Calculations with PBE in GPAW 26.7.0 are used to find the biaxial strain in the (0001) plane at which the maximum zone-centre phonon frequency without LO shift of Y2MgTe4 (P-6m2) comes to 239.61 cm⁻¹, within 1.00 cm⁻¹. The available runs cover -1, 0, +1 and +2 % and nothing in between.

Starting from +2 %, the calculation gives 248.77 cm⁻¹. The search began at one boundary of the settings, where the value proved too high. Moving to the only side left, it tries 0 % and finds 237.27 cm⁻¹. Since the target falls between the values at 0 % and +2 %, we try +1 %, which sits between them, and get 242.77 cm⁻¹. The result for 0 % and the result for +1 % lie on either side of 239.61 cm⁻¹, and these two settings are neighbours, so nothing in between is available. Neither value is within the tolerance. The closest is 237.27 cm⁻¹, obtained with 0 %, and a straight line between the two results reaches the target at about +0.4 %.